The question considered is which biaxial strain in the (001) plane brings the band gap of Ba2TiSnO6 (P4/mmm) to 1.808 eV, with a tolerance of 0.010 eV. It is answered by PBEsol calculations in GPAW. Results exist for the settings -1.5, 0, +1.5 and +3 % only. Intermediate settings were not computed.

The run at 0 %, the first of the series, gives 1.860 eV. The value is higher than required. A second run, at +1.5 %, is needed to see which way it changes, and it gives 1.802 eV. With this result the target of 1.808 eV is met within the tolerance, and the search ends. An interpolation between the runs places the exact value of 1.808 eV near +1.34 %.